Search among crystals that contain zinc for a chosen volume per atom

Question: which of 13 crystals that contain zinc has a volume per atom of 10.61 Å³, within 0.70 Å³? Method: PBEsol in GPAW 26.7.0, one candidate per run. The table below gives the known mean atomic mass of every candidate.

\begin{tabular}{lrr}
\hline
candidate & structure & mean atomic mass (u) \\
\hline
Na6ZnSn2 & C2/m & 48.97 \\
ZnF2 & rutile & 34.46 \\
HfZnCdPd & Pmmm & 115.67 \\
Zn4As2S & P3m1 & 63.35 \\
ZnCu & P4mm & 64.46 \\
ZnRh2O4 & spinel & 47.89 \\
ZnPb2TeSe2 & P-3m1 & 127.55 \\
Zn2CdTe2Se & P3m1 & 96.22 \\
ZnGeH6 & R-3 & 18.01 \\
Zn2Hg2SeS3 & P3m1 & 88.39 \\
Zn2SnTe2Se & P-3m1 & 97.27 \\
LiZn & P4/mmm & 36.16 \\
Zn4Te3S & Pmm2 & 84.55 \\
\hline
\end{tabular}

The choice is guided by earlier results for crystals that contain zinc. In these, a higher mean atomic mass mostly comes with a larger volume per atom.

LiZn is calculated first. It gives 14.09 Å³.

This is too high. A crystal with a lower mean atomic mass is next: ZnGeH6, with 18.01 u. It gives 10.24 Å³.

The search ends with this crystal, after two runs. Its result is within the tolerance.